Setting the band gap of MgZn2SeS2 (P3m1) through the pressure

The task is set for MgZn2SeS2 (P3m1). At which pressure does its band gap come to 1.69 eV, within 0.01 eV? Calculations with PBE in VASP 6.6.1 are used to answer this. Available settings: 0, 1, 2, 3 and 4 GPa. No other settings can be run.

The first run is made at 3 GPa. It gives 1.86 eV. Too high a value is obtained. One run does not show the direction. A second run is therefore made at 4 GPa, with 1.91 eV. A straight line through the last two runs reaches the target at about −0.4 GPa. The nearest available setting is 0 GPa. It gives 1.69 eV. The result is close enough to 1.69 eV, and the search is complete.